Which biaxial strain in the (001) plane gives B2SbAs (P-4m2) the wanted minimum direct gap

The task for B2SbAs (P-4m2) is to find the biaxial strain in the (001) plane that brings its minimum direct gap to 0.82 eV, within 0.01 eV, using LDA calculations in VASP. Runs can be done at -2, -1, 0, +1 and +2 % only.

Run 1, at -2 %, comes out at 0.95 eV. With the starting run at the edge of the range and its value too high, all remaining candidates lie on one side. Result for -1 %: 0.90 eV.

Fitting a straight line to the last pair of runs points to about +0.6 %. At +1 %, the nearest setting on offer, the result is 0.82 eV. That is within tolerance, so the search stops here.